In this protocol the formation energy of 10 crystals that contain indium is calculated one crystal after the other with PBE+D3 in CP2K 2026.2 until one of them reaches -0.658 eV/atom within 0.060 eV/atom. The table below gives the known mean atomic mass of all candidates.

```json
[
  {"candidate": "In2BSb3", "structure": "Imm2", "mean atomic mass (u)": 101},
  {"candidate": "InBiSb6Te12", "structure": "Pm", "mean atomic mass (u)": 129},
  {"candidate": "GaIn3O6", "structure": "R3", "mean atomic mass (u)": 51},
  {"candidate": "Lu2GaInO6", "structure": "R3", "mean atomic mass (u)": 63},
  {"candidate": "LiIn2AgSe4", "structure": "I-4", "mean atomic mass (u)": 83},
  {"candidate": "In4Te3S3", "structure": "Cm", "mean atomic mass (u)": 94},
  {"candidate": "InAgSe2", "structure": "I-42d", "mean atomic mass (u)": 95},
  {"candidate": "SrLiAl2InP4", "structure": "P-42m", "mean atomic mass (u)": 43},
  {"candidate": "AlIn2AsP2", "structure": "Cm", "mean atomic mass (u)": 66},
  {"candidate": "LiIn", "structure": "R-3m", "mean atomic mass (u)": 61}
]
```

In earlier results for crystals that contain indium, those with a higher mean atomic mass have mostly shown a higher formation energy too, and the selection of candidates relies on this.

The first candidate is In4Te3S3, for which the formation energy comes out as -0.511 eV/atom. To bring the value down toward the target, a crystal with a lower mean atomic mass is chosen next: LiIn2AgSe4, at 83 u, which gives -0.683 eV/atom. That agrees with the target of -0.658 eV/atom closely enough, so this is the crystal in question, and the search stops.